At which pressure does the basal-plane thermal expansion coefficient at 300 K of AlH3 (R-3c) reach 6.07 ×10⁻⁶/K, within 0.30 ×10⁻⁶/K? Calculations with PBEsol in VASP answer this. Calculations are available only at the following settings: 0, 1.5, 3, 4.5 and 6 GPa.

A first calculation at 0 GPa yields 11.00 ×10⁻⁶/K.

Starting at an extreme setting gave a value above the target. The remaining candidates therefore all lie on one side, and 1.5 GPa is tried next. The result is 8.67 ×10⁻⁶/K.

The last two runs, joined by a straight line, point to about 3.2 GPa. The run at 3 GPa, the nearest setting, gives 7.20 ×10⁻⁶/K.

From the last two runs, a linear estimate gives about 4.2 GPa. The closest available setting, 4.5 GPa, yields 6.00 ×10⁻⁶/K.

This lies within the tolerance of the target, so the search ends after four runs.

Each run mentioned so far appears in the table below, listed in the order of calculation.

| pressure (GPa) | basal-plane thermal expansion coefficient at 300 K (×10⁻⁶/K) |
|---|---|
| 0 | 11.00 |
| 1.5 | 8.67 |
| 3 | 7.20 |
| 4.5 | 6.00 |